Which thickness of a hydrogen-capped film with (11-20) faces gives Si2GeSn (P3m1) a minimum direct gap of 2.31 eV, within 0.09 eV? Calculations with PBE, carried out in GPAW, settle this. Runs can be carried out at 4.1, 6.2, 8.2 and 10.3 Å, and at no other setting.

At 8.2 Å, the first calculation gives 1.72 eV. The value so far falls short of the target. To find the direction, a second run is made at 6.2 Å, which gives 2.30 eV. The target of 2.31 eV is thus met within the tolerance. The search ends after two runs.